## Which pressure gives K2LuAgCl6 (Fm-3m) the density we want?

Using PBE in VASP, I look for the pressure at which the density of K2LuAgCl6 (Fm-3m) equals 3.32 g/cm³, within 0.02 g/cm³. Runs are available at 0, 1, 2 and 4 GPa and at no other setting.

I begin with 0 GPa, which yields 3.21 g/cm³.

With the value too low, I look at what we know: pressure raises the density. This points me to 2 GPa, and that run gives 3.43 g/cm³.

By a straight line through the two most recent points, the target lies at about 1.0 GPa. At 1 GPa, the closest setting I can use, I get 3.33 g/cm³.

That is close enough to 3.32 g/cm³, and the search ends.